## Finding the biaxial strain in the (0001) plane that gives Al3Cu2 (P-3m1) a chosen volume per atom

Let's find the biaxial strain in the (0001) plane at which the volume per atom of Al3Cu2 (P-3m1) hits 15.5 Å³, within 0.1 Å³. We use VASP 6.6.1 with rVV10 for each run. The settings we can run are -2, -1, 0, +1 and +2 %, and those are the only ones available to us.

A first run at 0 % gives 15.2 Å³.

The result is too low. It helps to recall that stretching a crystal usually gives it more volume. Following that, we try +1 %, which gives 15.4 Å³.

This result is close enough to the target of 15.5 Å³, which ends the search.